## Si6GeC7 (I-4m2): determination of the biaxial strain in the (100) plane that yields a target mean nearest-neighbour distance

It is to be determined at which biaxial strain in the (100) plane the mean nearest-neighbour distance of Si6GeC7 (I-4m2) reaches 1.875 Å, within 0.002 Å. This is answered by calculations with PBE in Quantum ESPRESSO 7.5. Runs are restricted to the settings -3, -2, -1 and 0 %.

The initial setting is 0 %, for which the calculation gives 1.904 Å. So far the result is too high. It is known that stretching a crystal usually moves its atoms apart. The search is therefore moved to −1 %, and 1.890 Å is obtained. A straight line through the last two runs reaches the target at about −2.1 %. The nearest available setting, −2 %, is used next and gives 1.875 Å. The search therefore ends, the target of 1.875 Å having been reached within the tolerance after three runs.